A volume per atom of 15.5 Å³, within 0.5 Å³, was sought among 9 crystals of space group P3m1 by calculating one candidate at a time with rev-vdW-DF2 in VASP 6.6.1. For all candidates, the mean atomic mass is known in advance, as listed below.

| candidate | mean atomic mass (u) |
|---|---|
| GaBSbN | 54.08 |
| CdSiSbCl | 74.43 |
| TaWMo2Se8 | 99.04 |
| ZrWTeSe3 | 106.60 |
| Hf3Se2S4 | 91.29 |
| Si5GeC4 | 26.11 |
| WMoTe3Se | 123.59 |
| TaNbTe2Se2 | 114.50 |
| Sn4Te3Se5 | 104.37 |

Among crystals of space group P3m1, a higher mean atomic mass has been found in earlier results to go mostly with a larger volume per atom, and the choice of candidates was guided accordingly. A value of 28.5 Å³ was obtained for the first candidate, CdSiSbCl. The target having been exceeded, Si5GeC4 was chosen for its lower mean atomic mass of 26.11 u. Its calculation gave 12.6 Å³. As the value fell short of the target, GaBSbN, whose mean atomic mass is higher at 54.08 u, was calculated next and gave 15.6 Å³. The search was accordingly concluded, this crystal being the one that was looked for.